### Which of the films with (010) faces reaches the wanted electron affinity

Among 8 films with (010) faces, one with an electron affinity of 4.8 eV (tolerance 0.1 eV) is wanted. Candidates are calculated singly with LDA in GPAW. Before these calculations, all structures had been relaxed with HSE06. Previous calculations provide the band gap of every candidate, as listed below.

```
candidate        crystal structure    film  band gap (eV)
Sc2TeS2(010)                  Immm  10.1 Å          1.228
BaMgF4(010)                 Cmc2_1  21.9 Å          6.424
AlGa2As2P(010)                Imm2  17.8 Å          0.857
Ag2SnTe2Se(010)             Cmc2_1  13.4 Å          0.242
InAlN2(010)                 Pna2_1  10.0 Å          1.321
Ba2SrS3(010)                  Immm   9.3 Å          2.050
CaAl2O4(010)                P2_1/m   9.4 Å          4.032
SrAgBiSe3(010)              P2_1/m   6.3 Å          0.942
```

In earlier results for films with (010) faces, the electron affinity is mostly smaller where the band gap is larger. The search relies on this within these crystals.

Starting with InAlN2(010), we obtain an electron affinity of 4.5 eV. Below the target, so the search turns to a smaller band gap. AlGa2As2P(010), at 0.857 eV, yields 4.5 eV. Since the value is too low, we choose Ag2SnTe2Se(010), whose band gap is smaller at 0.242 eV. The result is 4.8 eV. This crystal matches the target of 4.8 eV, and the search ends after three runs.